For SrLa2SnO6 (P2_1/c) we search for the pressure that gives a lattice parameter a of 8.901 Å within 0.020 Å. Each run is a PBEsol calculation in SIESTA. Only 0, 1.5, 3 and 6 GPa are available as settings for a run.

Starting point: 0 GPa, which gives 9.093 Å. The current result is too high. It helps to recall that pressure usually shortens the lattice parameters. Following that, we moved to 3 GPa, with a result of 8.902 Å. The result lies within the tolerance, and we stop the search at this point.